Pressure as a control on the mean nearest-neighbour distance of ZnSe (zinc blende)

At which pressure does the mean nearest-neighbour distance of ZnSe (zinc blende) come to 2.4363 Å, within 0.0010 Å? Calculations with N12-SX in VASP are used to answer this. Runs are possible at 0, 0.5, 1 and 2 GPa only, so the answer has to be one of these settings.

With the setting at 0.5 GPa, the first result is 2.4518 Å. With the value too high, the choice of the next setting follows from the fact that pressure usually brings the atoms closer together. It is 1 GPa, with a result of 2.4465 Å.

According to a straight line through the two latest runs, the target should be met near 1.96 GPa. The nearest setting, 2 GPa, gives 2.4357 Å. This is within the tolerance, and the search ends after three runs.